Among 12 point defects in crystals that contain magnesium, we search for one with a substitution energy of 2.67 eV, within 0.20 eV, calculating each candidate in turn with r2SCAN in VASP. From earlier calculations, the distance to the site's neighbours of each candidate is known. The values are as follows.

```
candidate	crystal structure	defect	mean distance to neighbours (Å)
MgSiN2	Pna2_1	B-doped, cell of 32 atoms	1.612
MgZn2O3	P3m1	H-doped, cell of 24 atoms	2.090
Mg6GaCu	Amm2	Mn-doped, cell of 32 atoms	2.930
Mg2InSbN4	Pmn2_1	Bi-doped, cell of 32 atoms	2.116
Mg2AlIN2	I-4m2	Ga-doped, cell of 30 atoms	2.000
Li2MgSi	P-43m	Pt-doped, cell of 32 atoms	2.587
MgZnTe2	P-4m2	Cl-doped, cell of 32 atoms	2.827
MgZn2CdO4	Amm2	Ag-doped, cell of 32 atoms	2.214
Mg3CuO4	Pm-3m	Fe-doped, cell of 32 atoms	2.084
CaMg3	Fm-3m	Zn-doped, cell of 32 atoms	3.128
MgTiO3	R3c	Sb-doped, cell of 40 atoms	2.000
Mg4SiSnO8	F-43m	Al-doped, cell of 28 atoms	1.963
```

In earlier results for point defects in crystals that contain magnesium, candidates whose distance to the site's neighbours is larger mostly have a substitution energy that is lower. This guides which one the search tries.

The search starts with Bi-doped Mg2InSbN4. Its substitution energy is 2.06 eV. The result falls short. The next candidate, Ga-doped Mg2AlIN2, has a smaller distance to the site's neighbours of 2.000 Å and yields 2.70 eV. With that, the search finds its crystal and ends.